To find where the mean nearest-neighbour distance of Mg2ZnCdTe4 (Cm) equals 2.7831 Å within 0.0020 Å, we vary the biaxial strain in the (001) plane and calculate each setting with MACE-MPA-0 in MACE. We compute this quantity only at -1.5, 0, +1.5 and +3 %.

A first calculation at 0 % gives 2.7698 Å.
The value so far is too low. Since stretching a crystal usually moves its atoms apart, the next run uses +1.5 %, which gives 2.7838 Å.
This result lies within the tolerance, and the search ends.